**Finding the pressure that gives Al2In2SbN3 (P3m1) the right density**

The aim here is to find the pressure at which the density of Al2In2SbN3 (P3m1) reaches 5.714 g/cm³, within 0.007 g/cm³. Calculations with r2SCAN+D3(BJ) in VASP 6.6.1 provide the answer. Runs are available at 0, 0.5, 1 and 2 GPa and at no other settings.

At 0 GPa, the opening run comes out at 5.675 g/cm³. So far the result is too low. Physics offers a guide here: pressure raises the density. Following that hint, the next run uses 1 GPa and yields 5.750 g/cm³. A straight line through the last two runs reaches the target at about 0.52 GPa. The nearest available setting is 0.5 GPa, which gives 5.713 g/cm³. With that, the target of 5.714 g/cm³ is met within the tolerance, and three runs turned out to be enough.